The aim is to find which of 11 crystals of space group Imma that contain oxygen has a band gap of 4.5 eV, to within 0.1 eV. The band gap is calculated for one candidate at a time with HSE06 in VASP. Each structure had already been relaxed with r2SCAN, and these calculations were performed on the resulting geometries.

The search is guided by the mean atomic mass, which is already known for all candidates:

| candidate | mean atomic mass (u) |
|---|---|
| ScZnAlO4 | 29 |
| BaHfTi2O7 | 48 |
| GaInCdO4 | 52 |
| Ca2SnO4 | 38 |
| InGaZnO4 | 45 |
| ZnAlGaO4 | 32 |
| AlInCdO4 | 45 |
| ZnAlInO4 | 39 |
| Mg2SnO4 | 33 |
| LiBiTeO6 | 49 |
| Zn3SiO | 48 |

For crystals of space group Imma that contain oxygen, previous results indicate that the band gap is mostly smaller where the mean atomic mass is higher, and the search makes use of this.

1. AlInCdO4 is taken first, and its band gap is 3.0 eV.
2. The result lies below the target. The next choice, Ca2SnO4, has a lower mean atomic mass of 38 u and gives 3.7 eV.
3. Drawing a straight line through the two latest results gives a mean atomic mass of about 30 u. ScZnAlO4, with 29 u, is the nearest of those remaining and gives 5.2 eV.
4. A straight line through the two most recent results gives an estimated mean atomic mass of 33 u for the target. Mg2SnO4, whose mean atomic mass of 33 u is the nearest available, gives 4.5 eV.

The result is within tolerance of the target, which identifies this as the crystal sought.